### Co6WMo (P-6m2): volume per atom as a function of strain along [11-20] under uniaxial stress

Calculations with PBE, performed in VASP 6.6.1, were used to establish at which strain along [11-20] under uniaxial stress the volume per atom of Co6WMo (P-6m2) came to 11.63 Å³ within a tolerance of 0.01 Å³. The calculations were restricted to -2, -1, 0, +1 and +2 %, and no other settings were available.

The search began at 0 %, where the result was 11.52 Å³. The current value was too low, and because stretching a crystal usually gives it more volume, the search turned to the side this implied. At +1 % the result was 11.57 Å³.

The last two results, joined by a straight line, pointed to roughly +2.2 %. Since +2 % was the nearest available setting, the run was made there, giving 11.63 Å³. This value satisfied the tolerance set for the target, and the search finished after three runs in total.